The question is at which thickness of a film with (110) faces the minimum direct gap of CdSe (zinc blende) reaches 1.41 eV, within 0.03 eV. This can be answered with calculations using revPBE in GPAW. The atomic positions and cell shapes were taken from a prior PBE relaxation. Of all the settings one might want, only 4.4, 6.6, 8.8 and 11 Å can actually be computed.

The first run, at 11 Å, gives 1.28 eV.

At an end of the range, the first value was too low. There is nothing further out to try, so the search steps inward to 8.8 Å, where the value is 1.42 eV. This result is close enough to 1.41 eV, and the search ends after two runs.